**Adjusting pressure to reach a chosen lattice parameter c in Zn2TeS (P3m1)**

This search varies the pressure for Zn2TeS (P3m1). The target lattice parameter c is 6.633 Å, within 0.003 Å. Each run is a calculation with PET-OMat-S+D3(BJ) in UPET. Runs are possible only at 0, 0.5, 1 and 2 GPa.

The search starts at 0 GPa. The result is 6.667 Å. The value is too high. We know that pressure usually shortens the lattice parameters. So we move to 1 GPa. The result is 6.634 Å. This is within the tolerance. The search ends.